### Matching a required surface energy within films with (11-20) faces that contain ruthenium

Among 11 films with (11-20) faces that contain ruthenium, one with a surface energy of 3.24 J/m² (tolerance 0.08 J/m²) is sought. The surface energy is calculated candidate by candidate using PBE in Quantum ESPRESSO 7.5.

Each candidate's mean nearest-neighbour distance is already known from earlier work and is given in the table below.

| candidate | crystal structure | film | mean nearest-neighbour distance (Å) |
|---|---|---|---|
| RuMoN2(11-20) | P6_3/mmc | 7.2 Å | 2.045 |
| CuRu3(11-20) | P-6m2 | 6.8 Å | 2.554 |
| RhRu(11-20) | R-3m | 8.1 Å | 2.571 |
| NiRu(11-20) | R-3m | 6.6 Å | 2.487 |
| RuMo(11-20) | WC type | 5.5 Å | 2.592 |
| CoNiRu(11-20) | P3m1 | 3.9 Å | 2.385 |
| IrRu(11-20) | WC type | 6.8 Å | 2.602 |
| ZrRuN2(11-20) | R-3m | 5.0 Å | 2.139 |
| NaRuO2(11-20) | R-3m | 4.7 Å | 2.061 |
| Ru(11-20) | hcp | 4.1 Å | 2.480 |
| PdRuSi4(11-20) | R-3m | 6.1 Å | 2.419 |

The choice is guided by earlier results for films with (11-20) faces that contain ruthenium: in these, the surface energy is mostly higher where the mean nearest-neighbour distance is larger.

1. The first calculation, for RuMo(11-20), gives a surface energy of 2.66 J/m².
2. Since this lies below the target, the next candidate is IrRu(11-20), with a larger mean nearest-neighbour distance of 2.602 Å. It gives 3.23 J/m².

That matches the target of 3.24 J/m², and the search stops after two runs.